### Finding a crystal with a chosen surface energy among films with (11-20) faces

A surface energy of 2.29 J/m², to within 0.07 J/m², is sought among 14 films with (11-20) faces. Each candidate in turn is calculated with PBEsol in the unnamed code. Earlier calculations provide the mean nearest-neighbour distance of every candidate, as listed in the following table.

```
candidate        crystal structure   film  mean nearest-neighbour distance (Å)
LiNbO3(11-20)                  R3c  7.7 Å                                 1.88
BaMg2As2(11-20)              P-3m1  8.9 Å                                 2.74
Al2GaSb3(11-20)               P3m1  6.5 Å                                 2.65
CsCd4As3(11-20)               R-3m  4.5 Å                                 2.72
MgZn3O4(11-20)                 R3m  4.8 Å                                 1.88
GeSn3C2(11-20)                P3m1  5.6 Å                                 2.15
Ce2AsN(11-20)                 R-3m  7.5 Å                                 2.45
BaHfAs2(11-20)                R-3m  6.0 Å                                 2.77
SiGe2Pb(11-20)                P3m1  4.2 Å                                 2.44
TaCo2Cu(11-20)                P3m1  4.0 Å                                 2.38
GaAs(11-20)               wurtzite  6.0 Å                                 2.43
ZrHfCN(11-20)                  R3m  9.7 Å                                 2.19
WSiC2(11-20)                  P3m1  4.6 Å                                 1.88
CoNiPd(11-20)                 P3m1  3.9 Å                                 2.37
```

Earlier results for films with (11-20) faces show that those with a larger mean nearest-neighbour distance mostly have a lower surface energy. This trend, which holds for films with (11-20) faces, guides the choice of candidates. Beginning with Ce2AsN(11-20), the result is 1.28 J/m². The result is below the target, which points to a crystal with a smaller mean nearest-neighbour distance. ZrHfCN(11-20), whose mean nearest-neighbour distance is 2.19 Å, gives 3.38 J/m². A linear estimate from the last two results places the target at a mean nearest-neighbour distance of about 2.32 Å. The nearest remaining candidate is CoNiPd(11-20), at 2.37 Å, which yields 2.25 J/m². Being within the tolerance, this crystal satisfies the search, and no further candidates are examined.